A crystal with the wanted longitudinal speed of sound among crystals that contain molybdenum

Goal: find a crystal among 12 crystals that contain molybdenum with a longitudinal speed of sound of 5.62 km/s ± 0.10 km/s. Each candidate gets its own MACE-MPA-0 run in MACE 0.3.16.

The mean atomic mass is already known for each candidate:

```
candidate            mean atomic mass (u)
NbAl6Mo (Cmmm)                       43.8
WMoSbAsP2 (Cm)                       89.7
Ta4WMo5 (P4/mmm)                    138.7
TiMo (Cmmm)                          71.9
Nb3W2Mo (P3m1)                      123.7
Ti3Al8Mo (Imm2)                      38.0
IrRu2MoO8 (Pm)                       51.5
HfIr2MoSi2 (Pmn2_1)                 119.2
WMoSi4 (P4/nmm)                      65.4
MoTe3O12 (Im-3m)                     41.9
W3MoSi8 (Cmmm)                       72.7
HfMoCN (P-6)                         75.1
```

For crystals that contain molybdenum, previous results show the longitudinal speed of sound is mostly lower where the mean atomic mass is higher. We use this to pick the next candidate.

Starting with WMoSi4, the calculated longitudinal speed of sound is 8.12 km/s. Too high. Going to a higher mean atomic mass, I picked Ta4WMo5 (138.7 u), which gives 5.48 km/s. A linear estimate from the two most recent results suggests a mean atomic mass of approximately 134.8 u. The nearest remaining candidate is Nb3W2Mo, with 123.7 u, which yields 5.57 km/s. This crystal fits the target of 5.62 km/s. The search ends here.